Candidate search for a specified minimum direct gap among crystals of 5 elements

Among 8 crystals of 5 elements, a crystal with a minimum direct gap of 1.08 eV, within 0.10 eV, was sought. Candidates were calculated one after another using vdW-DF in SIESTA. The geometries had been relaxed with a different method, PBE, prior to these calculations. Values of mean atomic mass, available in advance for all candidates, are listed here.

```
candidate   structure  mean atomic mass (u)
BaCaYBiO6       F-43m                    57
KSrTiBiO6       F-43m                    48
KSrHfBiO6       F-43m                    61
BaCaYNbO6       F-43m                    46
HfSiGeSnO8         Cm                    44
BaCaYSbO6       F-43m                    48
ZrHfSiGeO8         Cm                    42
KSrZrBiO6       F-43m                    52
```

For crystals of 5 elements, earlier results indicated that minimum direct gap mostly fell as mean atomic mass rose, with a higher mean atomic mass giving a smaller minimum direct gap. Candidates were chosen accordingly.

Starting with HfSiGeSnO8, the result was 2.63 eV. Being too high, the value called for a crystal with a higher mean atomic mass. KSrZrBiO6, at 52 u, was chosen and gave 1.12 eV. This crystal was within the tolerance of the target, and the search ended after two runs.